Selecting from crystals that contain sulfur by elastic constant C11

The question here is which of the 10 crystals that contain sulfur comes to an elastic constant C11 of 105.2 GPa, to within 3.0 GPa. Calculations are done one candidate at a time, with PBEsol in VASP. The table below lists the volume per atom of each candidate, taken from earlier calculations.

| candidate | volume per atom (Å³) |
|---|---|
| LiBePS4 (I-4) | 18.674 |
| MgZn2HgS4 (P3m1) | 21.520 |
| MgZnS2 (P-4m2) | 20.840 |
| MgPb2SeS2 (I4/mmm) | 24.082 |
| NaCrS2 (P-3m1) | 17.494 |
| PdAsS (P2_13) | 17.339 |
| Zn3CdSe3S (R3m) | 22.932 |
| PtTeS (F-43m) | 24.640 |
| TiAg4S4 (I-42m) | 20.935 |
| Zn2CdS3 (P6_3mc) | 20.997 |

The choice was guided by earlier results for crystals that contain sulfur: where the volume per atom is larger, the elastic constant C11 is mostly lower.

Starting with MgPb2SeS2, the calculated elastic constant C11 is 97.9 GPa.

To bring the value up, a candidate with a smaller volume per atom is needed. Zn3CdSe3S, whose volume per atom is 22.932 Å³, gives 103.4 GPa.

The result lies within the tolerance, which makes this the crystal being looked for.